# Ionisation energy screening across films with (001) faces that contain sulfur

Target: an ionisation energy of 5.95 eV, within 0.08 eV, among 9 films with (001) faces that contain sulfur. Each candidate is calculated separately with PBEsol in VASP. Earlier calculations give the following values of the mean nearest-neighbour distance for the candidates.

```
candidate        crystal structure                   film  mean nearest-neighbour distance (Å)
MgS(001)                 rock salt                  5.2 Å                               2.5164
OsS2(001)                     Pa-3                 11.2 Å                               2.2536
TaAgS3(001)                   Pnma                  6.1 Å                               2.3513
PbS(001)                 rock salt                 14.7 Å                               2.8229
SnS2(001)                    Fd-3m                  7.8 Å                               2.5122
Ti2SO3(001)                      –  9 Å, S at the surface                               1.8975
AlGaS3(001)                   C2/m                 20.3 Å                               2.2726
Zr3Hf3S4O8(001)                  –  8 Å, S at the surface                               2.1554
CaS(001)                 rock salt                  8.5 Å                               2.7868
```

Trend for films with (001) faces that contain sulfur from earlier results: larger mean nearest-neighbour distance, mostly lower ionisation energy. The search follows this trend.

Starting with CaS(001) gives 4.83 eV. This is too low, so a crystal with a smaller mean nearest-neighbour distance is next: SnS2(001), with a mean nearest-neighbour distance of 2.5122 Å. It gives 5.99 eV. This is within the tolerance of the target, so this crystal is the one sought.